The task is to bring the band gap of SiGe3O8 (P2/m) to 4.218 eV, within 0.020 eV, by changing the biaxial strain in the (010) plane. Each run is a G0W0@PBE calculation in VASP. We did not relax the structures again. They had been relaxed with PBEsol before. We can only run the calculation at 0, +0.8, +1.6 and +2.4 %. No other settings are available.

The first setting is 0 %. It gives 4.327 eV.

We started at an extreme setting. The value there is too high. This leaves settings on one side only. Next comes +0.8 %, with a result of 4.205 eV. This meets the target. At +0.8 %, the value is 4.205 eV. The search took two runs.